# Finding the strain along [11-20] under uniaxial stress that gives Lu2YF9 (P-3m1) a chosen volume per atom

For Lu2YF9 (P-3m1), the volume per atom should reach 14.35 Å³, within 0.01 Å³. The strain along [11-20] under uniaxial stress needed is found with SevenNet-l3i5 in SevenNet. The choice is limited to 0, +1, +2 and +3 %, since runs are possible only there.

The first result, at 0 %, is 14.27 Å³. +2 % comes next and gives 14.43 Å³. It was chosen because the value so far is too low and stretching a crystal usually gives it more volume. By a straight line through the last two points the target lies at about +1.0 %. The run at +1 %, nearest to it, gives 14.35 Å³. This is within the tolerance, so the search ends after three runs.